The task is to pick out, among 10 crystals of space group P2/m, one with a bulk modulus of 38.7 GPa, within 5.0 GPa. Each candidate is calculated in turn with PET-OMat-S in UPET.

The table below gathers the mean nearest-neighbour distance of each candidate, taken from earlier calculations.

```
candidate   mean nearest-neighbour distance (Å)
Co4NiCu2Ru                               2.5170
Fe2CoPd                                  2.6021
Cr3RuAs4                                 2.5258
FeRuTe2Se2                               2.4672
Pb6Te2SeS3                               3.0759
MnFe2Ni3                                 2.4954
HfTi2TaN4                                2.1723
SrYbMg4Sb4                               2.9320
CrCoSb4                                  2.5914
CrMoTe2C2                                2.1799
```

For crystals of space group P2/m, previous calculations show that those with a larger mean nearest-neighbour distance usually have a lower bulk modulus, and the search makes use of this trend. For Cr3RuAs4, the first crystal tried, the result is 108.0 GPa. Since the value is above the target, the search moves to a crystal with a larger mean nearest-neighbour distance, namely SrYbMg4Sb4 (2.9320 Å), which gives 42.1 GPa. That is within the tolerance, so this crystal is the one the search was looking for, found after two runs.